Among 13 crystals of space group Cmmm that contain gallium, one with a maximum atomic spin moment of 3.16 μB is sought. The tolerance is 0.30 μB. Candidates are calculated one after the other with PBE in VASP 6.6.1. Earlier calculations supply the volume per atom. The table gives it for every candidate.

| candidate | volume per atom (Å³) |
|---|---|
| VMnGa5 | 15.3 |
| La3Cr2Ga7 | 22.1 |
| Mn2AlGa2 | 14.3 |
| GdGa2Cu | 19.1 |
| La11Mn4Ga4In5 | 26.8 |
| La3Mn2Ga6Co7 | 16.1 |
| GdGa2Fe | 19.1 |
| La3Ga7Fe2 | 21.2 |
| GaCuO2 | 13.0 |
| Ga3Ru5 | 14.1 |
| Nb3Cr2Al2Ga11 | 15.7 |
| GdGa2Ni | 18.6 |
| La5Ga11Ni6 | 18.6 |

Among crystals of space group Cmmm that contain gallium, a larger volume per atom mostly goes with a larger maximum atomic spin moment. Earlier results show this. The choice of candidate follows from it. The opening candidate is La3Mn2Ga6Co7, with a result of 2.83 μB. The value falls short. A larger volume per atom should help. La5Ga11Ni6 has 18.6 Å³ and gives 0.00 μB. Against the rule of thumb, La5Ga11Ni6 moved the value away from the target. The volume per atom does not settle everything. The search carries on. Since the result is below target, La3Cr2Ga7 is chosen for its larger volume per atom of 22.1 Å³. It gives 3.04 μB. This crystal is the one sought. The search ends.